This search runs through 12 crystals that contain gallium, one PBEsol calculation in VASP 6.6.1 at a time, until a volume per atom of 13.0 Å³, within 0.6 Å³, turns up. We already know the mean atomic mass for all candidates. Here are the values.

| candidate | mean atomic mass (u) |
|---|---|
| Y3Al3Ga2N8 (Pm) | 37 |
| CeGa2 (P6/mmm) | 93 |
| GaSb2P3 (P-6m2) | 68 |
| Ga3Bi2P (Imm2) | 110 |
| ZrGaCo2 (Heusler) | 70 |
| Ga4CdSb4Se (R3m) | 96 |
| Al2Ga (I4/mmm) | 41 |
| Ga2In3AsN4 (Imm2) | 61 |
| AlGa2BAs4 (Pm) | 60 |
| AlGaInSbAs2 (C2) | 81 |
| GaIn2Te3 (P-3m1) | 114 |
| GaN (P4_2/mnm) | 42 |

In earlier results for crystals that contain gallium, candidates whose mean atomic mass is higher mostly have a volume per atom that is larger. This guides which one the search tries.

For AlGa2BAs4, the first candidate, the calculation returns 20.3 Å³.

Since the value lies above the target, we choose Y3Al3Ga2N8 for its lower mean atomic mass, 37 u. Its result is 13.1 Å³.

That matches the target of 13.0 Å³, and the search ends after two runs.